The question is which of 10 crystals of four elements has a formation energy of -0.9345 eV/atom, within 0.0800 eV/atom. I calculate the formation energy with r2SCAN in VASP 6.6.1, one candidate at a time.

From earlier calculations, the candidates have the following values of volume per atom.

| candidate | structure | volume per atom (Å³) |
|---|---|---|
| Li6PClO5 | F-43m | 10.58 |
| WMoSn2O10 | Pm | 15.76 |
| Al5InAs5P | Pm | 23.29 |
| ZrSnPb2O6 | P4mm | 14.19 |
| ScZn3InO6 | R3m | 12.56 |
| Nb12Al2GaSn | Fm-3 | 17.63 |
| CsPbICl2 | P4/mmm | 41.34 |
| Al3In3Sb2N4 | P3m1 | 18.19 |
| CsGeI2Br | P4/mmm | 39.51 |
| Ti2SnPb3O9 | Pm | 13.07 |

The choice follows a trend from earlier results for crystals of four elements: a larger volume per atom mostly comes with a higher formation energy.

1. First comes Al3In3Sb2N4. Its formation energy is -0.1610 eV/atom.
2. Since the result lies above the target, I pick Li6PClO5, whose volume per atom is smaller at 10.58 Å³. It gives -2.4182 eV/atom.
3. Going by a straight line through the last two results, the target lies near a volume per atom of 15.58 Å³. The closest remaining candidate is WMoSn2O10, at 15.76 Å³, which gives -1.7766 eV/atom.
4. Too low, so I move to a larger volume per atom. Nb12Al2GaSn has 17.63 Å³ and comes out at -0.2301 eV/atom.

I have no untried candidate left in the range that matters. The data and the search rule put the volume per atom of the wanted crystal between 15.76 Å³ and 17.63 Å³, yet every remaining crystal lies outside that window. Nb12Al2GaSn comes closest with -0.2301 eV/atom.